Which of these 11 crystals of space group C2 has a Debye temperature of 428 K? We accept anything within 10 K and check candidates one by one with MACE-MPA-0 calculations in MACE. We don't have to calculate the mean atomic mass. It is already known for all candidates:

```
candidate       mean atomic mass (u)
Al2Ga2In2SbAs5                  76.6
CdGe2SnO7                       44.4
CaCu2GeSe2S2                    57.7
Co3NiCu4                        61.2
LuTaO4                          70.0
La3YTa2Nb2O16                   54.6
Li4ZrPbO6                       35.2
Fe6CoNiB8                       33.7
LaY2ScSi4O14                    31.7
Li2ZnSiSe2S2                    41.2
Si3CO8                          18.7
```

Earlier results give a useful rule for crystals of space group C2: where the mean atomic mass is higher, the Debye temperature is mostly lower. We let this guide the choice.

1. We start with CdGe2SnO7, and its Debye temperature comes out as 389 K.
2. This is below the target. The next crystal is Li2ZnSiSe2S2, whose mean atomic mass of 41.2 u is lower. It gives 294 K.
3. Li2ZnSiSe2S2 doesn't follow the rule of thumb, since its result lies further from the target. So there is more to it than the mean atomic mass. With the value below the target, LaY2ScSi4O14 is tried next for its lower mean atomic mass of 31.7 u. The result is 494 K.
4. Linearly, the last two results point to a mean atomic mass near 34.8 u. The closest candidate still open is Li4ZrPbO6 at 35.2 u, which gives 424 K.

That settles it: this is the crystal we were looking for, found after four runs.